Which of 12 crystals that contain hafnium has a shear modulus of 38.2 GPa, within 4.0 GPa? The shear modulus is calculated with PET-OMat-S in UPET 0.3.1, one candidate at a time. Earlier calculations give the following values of formation energy for the candidates.

```
candidate          formation energy (eV/atom)
ZrHfTi2Si4 (Pm)                        −0.812
HfZn2Ga (P4/mmm)                       −0.337
Hf2WMoN4 (C2/m)                        −0.850
Hf2TiV2N5 (Immm)                       −1.463
HfWSi2Ge2 (C2)                         −0.227
ZrHf6TiN8 (Fm-3m)                      −1.799
HfTa3C4 (Pm-3m)                        −0.748
ZrHfTiN3 (P3m1)                        −1.782
HfSi4GeN8 (I-4)                        −0.911
Hf3Mn (P4/mmm)                         −0.052
Hf6Sn2B (P-62m)                        −0.365
HfTaGa4 (Pmmm)                         −0.129
```

Among crystals that contain hafnium, a higher formation energy has mostly gone with a lower shear modulus in earlier results. The search uses this to pick candidates.

The search begins with Hf6Sn2B, whose shear modulus is 61.9 GPa.

Too high, so a higher formation energy is wanted next. Hf3Mn, with −0.052 eV/atom, gives 40.0 GPa.

That matches the target 38.2 GPa within the tolerance, and the search ends after two runs.